At which strain along [11-20] under uniaxial stress does TlBiS2 (R-3m) attain a volume per atom of 25.789 Å³, to within 0.020 Å³? This was determined from PBEsol calculations performed with VASP. Calculations are available only at the following settings: -3.6, -2.4, -1.2 and 0 %.

The first setting, 0 %, gives a value of 26.137 Å³. It is known that stretching a crystal usually gives it more volume. As the value so far was too high, the search moved to -1.2 %, where the result was 26.028 Å³. A straight line through the last two runs reaches the target at about -3.8 %. The nearest available setting, -3.6 %, gives 25.791 Å³. The result is within the tolerance, so no further runs were required.